The aim was to find, among 16 crystals of four elements, a crystal whose minimum direct gap is 0.250 eV to within 0.060 eV. Each candidate was calculated separately using LDA in ABINIT 10.8.3. These values refer to structures relaxed beforehand with PBE+D3(BJ). Each candidate's mean atomic mass, which was available beforehand, is given below.

\begin{tabular}{lrr}
\hline
candidate & structure & mean atomic mass (u) \\
\hline
Al4Te2SeS & P3m1 & 59.27 \\
Al2GaB3N6 & Amm2 & 20.01 \\
ScNbP2Br2 & Pm & 59.94 \\
BiSbTeSe2 & R3m & 123.26 \\
AlB3PN3 & Pmm2 & 16.55 \\
MoSnTeO8 & P3m1 & 42.75 \\
InSbTeSe2 & R3m & 104.42 \\
WMoTeS3 & P3m1 & 83.93 \\
SrHgPBr & Pmm2 & 99.77 \\
NaAsNF & R3m & 32.73 \\
WMoSe2S2 & P3m1 & 83.64 \\
Al4TeSeS2 & P3m1 & 47.33 \\
HfSnSe2S2 & P3m1 & 86.54 \\
Cu2WSe2S2 & Fmm2 & 76.14 \\
ZrP2H2O6 & P-3m1 & 22.83 \\
LiAsNF & R3m & 28.72 \\
\hline
\end{tabular}

Earlier results for crystals of four elements show that those with a higher mean atomic mass mostly have a smaller minimum direct gap, and this is used to guide the choice of candidates.

The calculation for ScNbP2Br2, the first candidate, gives 0.823 eV. The value is too high. Moving to a higher mean atomic mass, the next candidate was WMoSe2S2, with 83.64 u, and it gave 1.460 eV. This result for WMoSe2S2 runs against the expected trend, so the mean atomic mass cannot be relied on entirely. Since the result is above the target, I chose a crystal with a higher mean atomic mass, namely BiSbTeSe2 (123.26 u), which gave 0.266 eV. This crystal is therefore the one that was sought.